## Setting the isotropic strain so that SnO (litharge) has the required volume per atom

Problem: at which isotropic strain does the volume per atom of SnO (litharge) reach 15.18 Å³, to within 0.10 Å³? This is answered by calculations with PBE+D3(BJ) in the unnamed code. Restrict the search to -4.55, -3.61, 0 and +1.18 %, since these are the only settings at which runs can be carried out.

We start at +1.18 % and obtain 18.14 Å³.
At present the value is too high. It is known that a stretched lattice has more volume per atom, so the search moves to −3.61 %. This gives 15.69 Å³.
A straight line through the last two runs reaches the target at about −4.61 %. The nearest available setting is −4.55 %, which gives 15.23 Å³.
That is close enough to the target, so we stop here.